For Al2O3 (R-3c), the share of Al replaced by Ti is varied until the mean nearest-neighbour distance is within 0.0070 Å of 1.8600 Å. All runs use PBEsol in VASP 6.6.1. No runs are provided outside the set 0, 25, 50, 75 and 100 %.

Run 1: 75 %, result 1.9371 Å. Above target, direction unknown. Next run at 50 %: 1.8989 Å. A straight line through the last two runs reaches the target at about 25 %. The nearest available setting is 25 %, which gives 1.8802 Å. The value moved toward the target but did not reach it, so 0 % is tried next. It gives 1.8617 Å. This value meets the target within the tolerance, and the search is finished after four runs.